Runs with PBE in VASP 6.6.1 are used to find the share of N replaced by P at which YAl3N4 (Cm) reaches a density of 3.360 g/cm³. A deviation of up to 0.060 g/cm³ is accepted. Calculations are available only at 0, 25, 50, 75 and 100 %.

A first calculation at 0 % yields 3.770 g/cm³.

The first run used an extreme setting. Its value was too high. Only settings on one side remain. The next run uses 25 %. It gives 3.524 g/cm³.

A linear estimate from the last two runs puts the target near 42 %. The closest setting that can be used is 50 %. The run there gives 3.230 g/cm³.

25 % and 50 % are neighbouring settings. The target of 3.360 g/cm³ lies between their results. Neither result is within the tolerance. The closer one is 50 %, with 3.230 g/cm³. A straight line between the two results reaches the target at about 39 %.